### Adjusting biaxial strain in the (010) plane to reach a target volume per atom in NbReWMoS8 (Pmm2)

Target for this search: a volume per atom of 17.5 Å³ for NbReWMoS8 (Pmm2), within 0.1 Å³, set by choosing the biaxial strain in the (010) plane. The runs are done with PBE+D3(BJ) in VASP. At present, the calculations can be carried out at -2, -1, 0, +1 and +2 % only.

A first run at 0 % comes out at 17.2 Å³. The value so far is too low. Because stretching a crystal usually gives it more volume, the next run uses +1 %, which gives 17.5 Å³. This lies within the tolerance, so the search ends here.